Among 8 crystals that contain iron, a crystal with a net spin moment per atom of 0.588 μB, within 0.060 μB, was sought by calculating the net spin moment per atom of one candidate after another with PBE in ABINIT 10.8.3. Before the calculations, the structures were relaxed with PBEsol.

The table below lists the candidates together with their density of states near the Fermi level, taken from earlier calculations.

| candidate | structure | DOS within 0.2 eV of the Fermi level (states/eV per atom) |
|---|---|---|
| FeCoNiPt | Pmmm | 0.680 |
| MnFeTe2 | P-3m1 | 0.554 |
| CrFeTe2 | P-3m1 | 1.889 |
| FeSi | zinc blende | 1.511 |
| Fe2Ni | antifluorite | 1.060 |
| FeRh | CsCl type | 0.948 |
| FeSi | rock salt | 1.391 |
| CaFeO2 | P4/mmm | 0.444 |

Earlier results for crystals that contain iron show that those with a higher density of states near the Fermi level mostly have a smaller net spin moment per atom, and this trend guided the choice.

For CrFeTe2, the first crystal calculated, the net spin moment per atom is 0.000 μB.

Too low a value calls for a lower density of states near the Fermi level, so FeSi (zinc blende), with 1.511 states/eV per atom, follows and gives 0.497 μB.

According to a linear estimate, the target corresponds to a density of states near the Fermi level of about 1.442 states/eV per atom. The candidate closest to this among those left is FeSi (rock salt) (1.391 states/eV per atom), with a result of 0.576 μB.

This crystal is therefore the one that was sought, and the search ended there.